We want to know at which biaxial strain in the (001) plane the minimum optical phonon frequency of TiO2 (P4_2/mnm) comes to 167 cm⁻¹, allowing 3 cm⁻¹ either way. Buckingham calculations in LAMMPS 22 Jul 2025 will tell us. You can only run the calculation at the following settings: -1.5, -0.75, 0, +0.75 and +1.5 %.

The calculation at -0.75 % comes out at 131 cm⁻¹. This value is below the target. With only one point, the direction is not yet clear, so we try 0 % next and get 144 cm⁻¹.

A linear estimate based on the last two runs points to about +1.33 %. We take the nearest available setting, +1.5 %, which gives 166 cm⁻¹. The result is within the tolerance, and the search is finished after three runs.